Using VASP 6.6.1 with PBE, several runs were made to find the strain along [010] under uniaxial stress at which CuAg2Sn (Pm) has a volume per atom of 17.924 Å³, allowing a difference of 0.007 Å³. Calculations can only be carried out at the following settings: 0, +1.2, +2.4 and +3.6 %.

Starting at 0 %, the calculated value is 17.911 Å³. At this stage the value is too low. Since stretching a crystal usually gives it more volume, the search moved to +2.4 %, and the calculation there gave 18.004 Å³. Since the target falls between the values at 0 % and +2.4 %, a run is made at +1.2 %, which lies in between. This gives 17.946 Å³. The target of 17.924 Å³ lies between the results for 0 % and +1.2 %, which are neighbouring settings, but neither result is within the tolerance. The closest is 0 %, with 17.911 Å³. A straight line between the two results reaches the target at about +0.4 %.

To make the steps easier to follow, every run described above is listed in the table below in the order it was made.

```
strain (%),volume per atom (Å³)
0,17.911
2.4,18.004
1.2,17.946
```